**Tuning the lattice parameter b of GaB3PN3 (Pmm2) by pressure**

The question addressed here is what pressure gives GaB3PN3 (Pmm2) a lattice parameter b of 5.4158 Å, allowing a deviation of 0.0600 Å. It is answered by calculations with GFN1-xTB in tblite. The available settings are limited to 0, 2, 4 and 8 GPa.

The search begins at 0 GPa, where the result is 6.6043 Å.

So far the value is too high. It is known that pressure usually shortens the lattice parameters. The search therefore continues with 4 GPa, and the result is 5.7257 Å.

Moving in the same direction, the search continues at 8 GPa, as the previous step fell short. The result is 5.4540 Å.

This agrees with the target of 5.4158 Å within the tolerance, and the search ends after three runs.